The question is which of 12 crystals of space group R3 has a minimum direct gap of 5.74 eV, within 0.10 eV. I calculated the minimum direct gap for one candidate at a time, with PBEsol0 in VASP 6.6.1. Before these calculations, the structures were relaxed with PBE.

For all candidates, the mean atomic mass is known beforehand:

```
candidate  mean atomic mass (u)
Mg2ZrSiO6                    26
Li2TaNbS6                    48
Mg2TiGeO6                    27
Mg2TiSiO6                    22
Mg2SiGeO6                    25
Mg2SiSnO6                    29
Li2TiWO6                     34
ScAl2BiO6                    40
Li2TaNbO6                    38
Si5SnC6                      28
Li2WSnO6                     41
Li2ZrWO6                     38
```

For crystals of space group R3, earlier results link the two properties in opposite directions. Those with a higher mean atomic mass mostly have a smaller minimum direct gap. I picked candidates on that basis.

Li2TaNbS6 came first. Its minimum direct gap is 2.16 eV.

That is too low. So the next candidate has a lower mean atomic mass: Mg2ZrSiO6, at 26 u. It gives 7.08 eV.

The linear estimate from the last two results points to a mean atomic mass near 32 u. The closest remaining candidate is Li2TiWO6, with 34 u. Its result is 5.01 eV.

From the last two runs, a linear estimate gives a mean atomic mass of roughly 31 u. Mg2SiSnO6 has 29 u, the nearest of those left. The result is 5.82 eV.

That matches the target of 5.74 eV. The search ends with this crystal, after four runs.